This search looks for the share of Sn replaced by Ge that gives Si3Sn3N8 (Pm) a mean nearest-neighbour distance of 1.773 Å, within 0.003 Å. Each run is a calculation with PET-OMAD-S in UPET 0.3.1. Runs were possible at a fixed set of values, namely 0, 33.3, 66.7 and 100 %.

A first run at 0 % returns 1.819 Å. Starting at one end of the range gave a value above the target. The search can now only go in one direction. It continues with 33.3 %. The result there is 1.791 Å. By a linear estimate, the target lies near 55 %. The next run uses the closest setting, 66.7 %. It returns 1.779 Å. The last step went the right way, but not far enough. The next run goes further, to 100 %, and gives 1.764 Å. The two neighbouring settings 66.7 % and 100 % enclose the target of 1.773 Å. Yet neither result lands within the tolerance. There is no setting in between to try. The best available is 66.7 %, at 1.779 Å. A linear estimate places the target near 80 %.